Which of 11 crystals that contain aluminium has a formation energy of -0.4867 eV/atom, within 0.0600 eV/atom? We calculated the formation energy for one candidate at a time with PBE in GPAW. Earlier calculations give the mean nearest-neighbour distance of each candidate:

\begin{tabular}{lrr}
\hline
candidate & structure & mean nearest-neighbour distance (Å) \\
\hline
MnAlPtSn & F-43m & 2.828 \\
Al4SbPN2 & P3m1 & 2.144 \\
Al2Ga2InSb4As & Cm & 2.634 \\
Al2O3 & R-3c & 1.880 \\
AlB3N4 & Amm2 & 1.608 \\
AlGaIn2P4 & Pm & 2.437 \\
TiAl4Mo & F222 & 2.694 \\
AlIrMo6 & P-4m2 & 2.550 \\
AlTlNi2 & P4/mmm & 2.664 \\
Al4NiRhMo2 & R-3m & 2.593 \\
ScAlN2 & P3m1 & 1.955 \\
\hline
\end{tabular}

The choice is guided by earlier results for crystals that contain aluminium: in these, a larger mean nearest-neighbour distance usually comes with a higher formation energy.

1. The search starts with ScAlN2, giving -1.4081 eV/atom.
2. That is too low, so next is a crystal with a larger mean nearest-neighbour distance: AlGaIn2P4, at 2.437 Å. It gives -0.3745 eV/atom.
3. That is too high, so next is a crystal with a smaller mean nearest-neighbour distance: Al4SbPN2, at 2.144 Å. It gives -0.5014 eV/atom.

So this is the one, and the search is complete after three runs.